Using the unnamed code at the HSE06 level, we search for the strain along [001] under uniaxial stress that brings the transverse strain of InSb (Pmna) to -0.256 % within 0.080 %. Runs are available at -3, -1.5, +1.5 and +3 % and at no intermediate values.

A first calculation at -3 % returns 0.795 %. At this stage the result is too high. It is known that a crystal that is stretched in one direction usually shrinks across it. The search therefore moves to +1.5 %, which yields -0.248 %. The result agrees with the target of -0.256 % within the tolerance, and the search is complete.